**Locating a required substitution energy among point defects in crystals that contain iodine**

Among 16 point defects in crystals that contain iodine, a crystal with a substitution energy of -0.4 eV, within 0.1 eV, is sought. Candidates are calculated one after another with PET-OMat-S, using UPET.

Earlier calculations provide the distance to the site's neighbours for every candidate. These values are given in the following table.

| candidate | crystal structure | defect | mean distance to neighbours (Å) |
|---|---|---|---|
| Pd8PI | P-4 | Te-doped, cell of 40 atoms | 2.59 |
| Cs2PtI6 | Fm-3m | Al-doped, cell of 36 atoms | 2.80 |
| Cs2ZrI6 | Fm-3m | Ti-doped, cell of 36 atoms | 2.78 |
| PbI2 | – | Bi-doped, sheet, cell of 36 atoms | 3.13 |
| ZnI2 | – | Br-doped, sheet, cell of 36 atoms | 2.48 |
| CsRb3ICl3 | Pm-3m | Se-doped, cell of 32 atoms | 3.33 |
| NaI | I4/mmm | Sr-doped, −1.2% biaxial strain in the (001) plane, cell of 32 atoms | 3.25 |
| K3I2Cl | P-3m1 | Te-doped, cell of 24 atoms | 3.51 |
| ScSnSe2I | I-4m2 | Al-doped, cell of 25 atoms | 2.79 |
| Cs2SnI4Br2 | I4/mmm | Cl-doped, cell of 36 atoms | 2.50 |
| ZnAg2I4 | Pmn2_1 | Ga-doped, cell of 28 atoms | 2.79 |
| GaCuI4 | I-4 | Sn-doped, cell of 30 atoms | 2.94 |
| Cs2IBr | I4/mmm | Se-doped, −0.8% biaxial strain in the (001) plane, cell of 32 atoms | 3.80 |
| Cs3La3Si2I4 | Cc | Ba-doped, cell of 24 atoms | 3.29 |
| CdI2 | – | Ga-doped, sheet, cell of 36 atoms | 3.05 |
| YCI | – | Sc-doped, sheet, cell of 24 atoms | 2.51 |

In earlier results for point defects in crystals that contain iodine, the substitution energies and distances to the site's neighbours mostly rise together: a larger distance to the site's neighbours goes with a higher substitution energy. The search draws on this. The first candidate is Bi-doped PbI2, with a calculated substitution energy of 1.1 eV. To bring the result down, a candidate with a smaller distance to the site's neighbours is needed. The next calculation is for Te-doped Pd8PI, with a distance to the site's neighbours of 2.59 Å, and gives 1.5 eV. With Te-doped Pd8PI, the search moved away from the target rather than toward it, in contradiction to the rule of thumb. Evidently more than the distance to the site's neighbours is involved. The search is carried on from here. Because the result lies above the target, the choice falls on a crystal with a smaller distance to the site's neighbours, namely Br-doped ZnI2 (2.48 Å). The calculated value is -0.4 eV. The crystal thus meets the target of -0.4 eV, and the search concludes.